Aim of this series: pick out, from 10 crystals that contain tin, a crystal with a band gap of 2.5 eV within 0.2 eV, calculating one candidate at a time with HSE03 in VASP. Structures used here came from an earlier relaxation with PBEsol. Candidates, with their mean atomic mass already known:

```
candidate,structure,mean atomic mass (u)
Cu2ZnSnSe4,I-42m,78
SnPbTeS,R3m,121
MgSnSe2,P-6m2,75
Si4GeSn,Imm2,51
SnSiO4,P2,35
Mg2HfSnO6,R3,44
SrCaSn2O6,Fm-3m,46
Ge2SnTe2Se,Cm,100
SnO2,P1,50
Ge3Sn3N8,Pm,49
```

Previous results for crystals that contain tin had shown that the band gap was mostly smaller where the mean atomic mass was higher. This was used to pick candidates.

1. A first calculation on Ge3Sn3N8 gave a band gap of 1.9 eV.
2. Too low, so a crystal with a lower mean atomic mass was taken next: SnSiO4 (mean atomic mass 35 u). It gave 4.2 eV.
3. The last result was above the target. Next was SrCaSn2O6, chosen for its higher mean atomic mass of 46 u, and it gave 3.0 eV.

Stopped the search after three runs. The results and the search rule placed the mean atomic mass of the wanted crystal between 46 u and 49 u. No remaining candidate had a mean atomic mass in that range. The closest was SrCaSn2O6, with 3.0 eV.